Among 9 crystals of three elements, one with a density of 3.8 g/cm³, within 0.3 g/cm³, was searched for by calculating candidates one by one with PBE in VASP. Each candidate's mean atomic mass, known in advance, appears in the table below.

| candidate | structure | mean atomic mass (u) |
|---|---|---|
| Co8Ni3Ir3 | P3m1 | 87.44 |
| Hf5S2N5 | C2/m | 85.55 |
| Mg2ZnPt3 | R-3m | 116.54 |
| Pd6SiGe2 | P-62c | 90.21 |
| Sc3BN4 | I4/mmm | 25.21 |
| NbAsO4 | Pmn2_1 | 38.64 |
| ScAlN2 | R3m | 24.99 |
| GaIn5P6 | P3m1 | 69.14 |
| Mn4CdO8 | C2/m | 35.40 |

Earlier results for crystals of three elements show that those with a higher mean atomic mass mostly have a higher density, and this trend guided the choice of candidates.

1. The first candidate, ScAlN2, gives a density of 3.3 g/cm³.
2. Being too low, the value calls for a higher mean atomic mass. For Mn4CdO8, with 35.40 u, the result is 4.7 g/cm³.
3. Following the linear estimate of about 28.71 u for the mean atomic mass, the next candidate was Sc3BN4 (25.21 u), which yields 3.9 g/cm³.

Since its value matches the target of 3.8 g/cm³ within the tolerance, this crystal is the one that was looked for.